Identifying a candidate with the required bulk modulus among crystals that contain strontium

Among 12 crystals that contain strontium, one is sought whose bulk modulus equals 150.9 GPa to within 6.0 GPa. Calculations with MACE-MPA-0 in MACE 0.3.16 are made for a single candidate at a time.

Earlier calculations give the following values of mean nearest-neighbour distance for the candidates.

<table>
<tr><th>candidate</th><th>structure</th><th>mean nearest-neighbour distance (Å)</th></tr>
<tr><td>Sr2CaTe3</td><td>P-3m1</td><td>3.29</td></tr>
<tr><td>Cs2Sr2Br3Cl3</td><td>P-4m2</td><td>3.15</td></tr>
<tr><td>SrCaFe4As4</td><td>Cmmm</td><td>2.48</td></tr>
<tr><td>Sr2ZrTaO6</td><td>P4/mmm</td><td>2.22</td></tr>
<tr><td>SrCu7O12</td><td>Im-3</td><td>1.94</td></tr>
<tr><td>SrAlGaTe4</td><td>I222</td><td>2.79</td></tr>
<tr><td>Sr3CaPtO6</td><td>R-3c</td><td>2.24</td></tr>
<tr><td>Sr2HfTiO6</td><td>Amm2</td><td>2.09</td></tr>
<tr><td>Sr5Se4O</td><td>I4/mmm</td><td>2.88</td></tr>
<tr><td>Sr3Ca5</td><td>I4/mmm</td><td>4.05</td></tr>
<tr><td>Sr2HfRuO6</td><td>P4/mmm</td><td>2.19</td></tr>
<tr><td>Sr2Pb2As3Cl3</td><td>Cm</td><td>2.87</td></tr>
</table>

Among crystals that contain strontium, a larger mean nearest-neighbour distance has mostly gone with a lower bulk modulus in earlier results. This trend is used to choose which candidate to try.

Starting with Sr2CaTe3 gives a bulk modulus of 34.2 GPa.

This is too low, so a crystal with a smaller mean nearest-neighbour distance comes next: Sr2HfTiO6, whose mean nearest-neighbour distance is 2.09 Å. It gives 134.2 GPa.

The value falls short of the target, so the next candidate should have a smaller mean nearest-neighbour distance. SrCu7O12, at 1.94 Å, gives 153.1 GPa.

This is the crystal that was sought, and the search ends here.